Among 13 films that contain tin, a crystal is sought whose ionisation energy equals 7.00 eV, within 0.06 eV. Each candidate is calculated in turn with PBEsol in GPAW 26.7.0.

Earlier calculations give the band gap of each candidate, as listed below.

```
candidate         crystal structure              film  band gap (eV)
Ge2Sn(001)                     C2/m  10.8 Å, H-capped          0.505
Ge5Sn(010)                     Imm2  12.4 Å, H-capped          0.240
Sn2PbSe2S(10-10)              P-3m1             7.3 Å          0.445
Si4GeSn(010)                     Cm   6.0 Å, H-capped          1.387
Cs2SnCl6(110)                 Fm-3m             3.7 Å          3.137
SiSn(0001)                 P6_3/mmc  20.7 Å, H-capped          0.356
SiGe2Sn(11-20)                  R3m   6.2 Å, H-capped          1.254
Na4SnS4(001)                P-42_1c            10.4 Å          2.105
Ge3SnTe4(010)                    Cm            10.6 Å          0.383
Si3Sn(11-20)                    R3m   8.1 Å, H-capped          1.078
ZnSnSb2(110)                  I-42d             4.4 Å          0.485
GeSnSeS(110)                 Pmc2_1             8.8 Å          0.936
TlSn2SbO6(010)                 Amm2             8.6 Å          1.596
```

For films that contain tin, earlier results indicate that the ionisation energy is mostly higher where the band gap is larger. This trend guides the choice. The first candidate is Si3Sn(11-20), with a calculated ionisation energy of 4.64 eV. A larger band gap is needed after this low result, and Cs2SnCl6(110), at 3.137 eV, is calculated next, giving 7.00 eV. In total two runs were needed to find the crystal that was looked for.